Problem: at which shear strain between [1-100] and [0001] does the minimum direct gap of Zn2AlGa3O8 (R-3m) reach 2.92 eV, within 0.01 eV? We answer this with PBEsol calculations in Quantum ESPRESSO. Calculations are available only at the following settings: 0, +1.8, +3.6 and +5.4 %.

The first run, at 0 %, gives 2.95 eV. Here the first result is too high, and it came from an extreme setting. That leaves settings on one side only. Taking +1.8 % next, we obtain 2.92 eV. We have reached the target of 2.92 eV within the tolerance, so we stop.